Searching crystals that contain magnesium for a wanted bulk modulus

We look for a bulk modulus of 45.69 GPa, within 4.00 GPa, among 12 crystals that contain magnesium. The bulk modulus is calculated with MACE-MPA-0+D3(BJ) in MACE, one candidate at a time. From earlier calculations, each candidate has a known formation energy. The table collects them.

```
candidate	formation energy (eV/atom)
Mg2SiGeO6 (R3)	-2.6804
MgGeN2 (P3m1)	-0.5510
Mg2ZnBe2O5 (Imm2)	-2.5198
Mg4ZrGeO8 (I-4)	-2.7451
BaNa2MgPNO8 (P3)	-2.1064
MgSn5O6 (Cm)	-1.6364
Mg2Zn3Cd3O8 (Pm)	-1.7039
MgSn7O8 (I4mm)	-1.6119
Mg2ZnCdO4 (Pm)	-2.0839
MgSc4ZnO8 (F-43m)	-3.3092
MgBeCd2Te4 (Cm)	-0.3996
MgZn4Te5 (R3m)	-0.4587
```

We can lean on earlier results for crystals that contain magnesium. In those, crystals with a higher formation energy mostly had a lower bulk modulus. The choice follows this trend.

First up is MgSn7O8, with a bulk modulus of 59.31 GPa.

This is too high, so we go to a crystal with a higher formation energy. That is MgGeN2, with -0.5510 eV/atom. Its result is 135.96 GPa.

This is further from the target than before, even though MgGeN2 was chosen by the rule of thumb. Clearly the formation energy is not the only thing that matters. We keep going. We are above the target. So we look for a higher formation energy. MgBeCd2Te4, at -0.3996 eV/atom, gives 46.24 GPa.

It meets the target within the tolerance. We have found our crystal.